Which of 9 crystals of space group P3m1 has a volume per atom of 22.742 Å³, within 0.600 Å³? Candidates are calculated one at a time with PET-OMAD-S+D3(BJ) using UPET 0.3.1.

Each candidate has a known mean atomic mass. These values are listed here.

| candidate | mean atomic mass (u) |
|---|---|
| GaIn5Sb6 | 114.5 |
| Al2GaN3 | 27.6 |
| W2Se3S | 106.1 |
| AlGaIn4P6 | 61.8 |
| GaInSbP | 84.3 |
| AlGaIn4N6 | 53.3 |
| Al2Ga2Te2SeS | 70.0 |
| HfTiSi4C6 | 34.2 |
| Cd4Hg2SeS5 | 90.8 |

Earlier results for crystals of space group P3m1 show a trend. Those with a higher mean atomic mass mostly have a larger volume per atom. This trend guides the choice of candidates.

First, HfTiSi4C6 is calculated. It gives 11.433 Å³. The last result is too low. A higher mean atomic mass should help, so GaInSbP (84.3 u) is calculated. It gives 25.985 Å³. The linear estimate for the mean atomic mass is about 73.1 u. Of the remaining crystals, Al2Ga2Te2SeS is closest, at 70.0 u. The value is 25.120 Å³. This is too high. So a crystal with a lower mean atomic mass is next: AlGaIn4P6, with 61.8 u. It gives 23.008 Å³. This matches the target of 22.742 Å³ within the tolerance. The search ends with this crystal.